Data on films with (11-20) faces: selection by surface energy

Sought: a crystal among 10 films with (11-20) faces whose surface energy is 0.44 J/m², within 0.04 J/m². The surface energy is obtained with CHGNet 0.3.0+D3(BJ) in the chgnet package, for one candidate at a time.

Listed below, for each candidate, is the mean nearest-neighbour distance as obtained in earlier calculations.

| candidate | crystal structure | film | mean nearest-neighbour distance (Å) |
|---|---|---|---|
| LiCoO2(11-20) | R-3m | 7.1 Å | 1.91 |
| K2BrCl(11-20) | R-3m | 4.6 Å | 3.07 |
| LiAgCl2(11-20) | R3m | 6.0 Å | 2.36 |
| Zn2SeS(11-20) | R3m | 4.0 Å | 2.30 |
| MgZnTe2(11-20) | R3m | 8.8 Å | 2.63 |
| CdZnS2(11-20) | P3m1 | 6.0 Å | 2.35 |
| Al2GaAsP2(11-20) | P3m1 | 5.9 Å | 2.35 |
| InP(11-20) | wurtzite | 4.1 Å | 2.47 |
| Ga3AlAs4(11-20) | P3m1 | 4.1 Å | 2.42 |
| MgZnO2(11-20) | R-3m | 6.1 Å | 2.00 |

Among films with (11-20) faces, a larger mean nearest-neighbour distance has mostly been found together with a lower surface energy in earlier results, and the selection was guided accordingly. The search begins with InP(11-20), which gives 0.39 J/m². The last value lies below the target. Moving to a smaller mean nearest-neighbour distance, LiAgCl2(11-20) (2.36 Å) is calculated, and 0.26 J/m² is obtained. For LiAgCl2(11-20), the value moves away from the target, which shows that the mean nearest-neighbour distance is not the only factor. The search is continued nonetheless. Since the value is too low, a candidate with a smaller mean nearest-neighbour distance is chosen. Zn2SeS(11-20) (2.30 Å) gives 0.49 J/m². With the result too high, CdZnS2(11-20) is taken next, as its mean nearest-neighbour distance of 2.35 Å is larger. It gives 0.45 J/m². The target 0.44 J/m² is thereby met, so this crystal was taken as the one looked for.